## Worked example: the pressure at which Ge2TeSe (R-3m) reaches a given mean nearest-neighbour distance

At what pressure does the mean nearest-neighbour distance of Ge2TeSe (R-3m) reach 2.8633 Å, to within 0.0010 Å? We answer this with calculations using PBE in VASP 6.6.1. It should be borne in mind that the computations are limited to 0, 0.5, 1 and 1.5 GPa.

A first calculation at 0 GPa yields 2.8887 Å. As the current value is too high and pressure usually brings the atoms closer together, the search moves to 1 GPa. This gives 2.8711 Å. Drawing a straight line through the two most recent results, we expect the target near 1.44 GPa. We therefore run at 1.5 GPa, the closest setting to hand, and obtain 2.8628 Å. That result is close enough to the target of 2.8633 Å, and the search ends after three runs.

Below, the runs just described are set out in the order in which they were carried out.

| pressure (GPa) | mean nearest-neighbour distance (Å) |
|---|---|
| 0 | 2.8887 |
| 1 | 2.8711 |
| 1.5 | 2.8628 |